The task is to find the shear strain between [1-100] and [11-20] at which B4PN3 (R-3m) has a minimum direct gap of 4.62 eV, to within 0.01 eV. The answer is sought through GLLB-SC calculations in GPAW 26.7.0. All structures used here had first been relaxed with r2SCAN+D3(BJ). Runs can be performed only at 0, +1.5, +3 and +4.5 %.

The search begins at 0 %, which gives 4.75 eV.

At the extreme setting used first, the value was too high. This leaves only the settings on one side to be tried. The run at +1.5 % gives 4.68 eV.

From the last two runs, a linear estimate puts the target at about +2.8 %. At +3 %, the nearest setting to this, the result is 4.62 eV.

That result lies within the tolerance, and the search is complete.